Here the search runs over 9 crystals with the wurtzite structure. The aim is a band gap of 2.1 eV, within 0.2 eV, and each candidate is calculated separately with LDA in Quantum ESPRESSO. The structures used here are not relaxed with the present method but had been relaxed earlier with PBE. What we know in advance is the mean atomic mass of each candidate, shown in the table below.

| candidate | mean atomic mass (u) |
|---|---|
| WAs | 129.4 |
| BAs | 42.9 |
| BP | 20.9 |
| BN | 12.4 |
| CdTe | 120.0 |
| CuCl | 49.5 |
| CdS | 72.2 |
| SiC | 20.0 |
| LiBr | 43.4 |

Within crystals with the wurtzite structure, earlier results show a higher mean atomic mass mostly paired with a smaller band gap, and this is what guides the choice here.

The search starts with BAs. Its band gap is 1.1 eV. The result lies below the target. We therefore turn to a crystal with a lower mean atomic mass, namely SiC (20.0 u), and obtain 2.2 eV. With this, the crystal that matches the target of 2.1 eV has been found.